Which of the crystals that contain cobalt has the wanted volume per atom?

Using HSEsol in the unnamed plane-wave code, I calculate the volume per atom of one candidate at a time until one of 11 crystals that contain cobalt reaches 11.8 Å³, within 0.1 Å³. The mean atomic mass of each candidate is already known and is listed below.

```
candidate              mean atomic mass (u)
VCo (CsCl type)                          55
CoW (Pmma)                              121
CoMo (Pmma)                              77
Fe2CoPt5 (I4/mmm)                       143
CoSi (CsCl type)                         44
Ti3Co2Cu (P4/mmm)                        54
ZrCo (CsCl type)                         75
Al3CoNiCu (Amm2)                         44
CoPtSi (half-Heusler)                    94
Fe2CoSn (F-43m)                          72
Co3Pt (Cu3Au type)                       93
```

Earlier results on crystals that contain cobalt link a higher mean atomic mass to a larger volume per atom in most cases, and I rely on that when picking candidates. I begin the search with CoPtSi and obtain a volume per atom of 13.2 Å³. Too high, so the next candidate should have a lower mean atomic mass. I pick Fe2CoSn, with 72 u, which gives 13.4 Å³. I expected Fe2CoSn to come closer, but its result moved away from the target. The mean atomic mass is clearly not all that counts, so I continue. To bring the value down, I go to a crystal with a lower mean atomic mass: CoSi (44 u). It gives 10.3 Å³. If I draw a straight line through the last two results, the target falls at a mean atomic mass of about 58 u. The closest remaining candidate is VCo, at 55 u, and it yields 11.8 Å³. That matches the target of 11.8 Å³, and I stop after four runs.